Objective: identify which of 12 crystals of space group Pm that contain germanium has a bulk modulus of 175 GPa, within 3 GPa. The bulk modulus is calculated for one candidate at a time with PET-OMat-S in UPET 0.3.1. Values of volume per atom for all candidates are available from earlier calculations and are given in the table.

```
candidate      volume per atom (Å³)
Pt3RuSi3Ge                   15.283
NiRu3Si3Ge                   13.657
Ni3PtSi3Ge                   13.347
VPt7Si5Ge3                   15.746
CoNi2PtSi2Ge2                13.619
Co3NiSi3Ge                   12.230
Pd4SiGe3                     16.238
Be2Ge2AsP3                   18.441
Co2NiPtGe4                   14.277
Ru4Si3Ge                     13.969
Ni5Pd3Si2Ge6                 14.443
Ni2PtIrSi3Ge                 13.869
```

For crystals of space group Pm that contain germanium, earlier results indicate that volume per atom and bulk modulus mostly move in opposite directions: a larger volume per atom goes with a lower bulk modulus. This relation is used to select candidates.

1. The search begins with Ni3PtSi3Ge, which gives 157 GPa.
2. Below target. Selecting a smaller volume per atom: Co3NiSi3Ge, volume per atom 12.230 Å³, result 172 GPa.

This crystal is the one sought, and the search ends.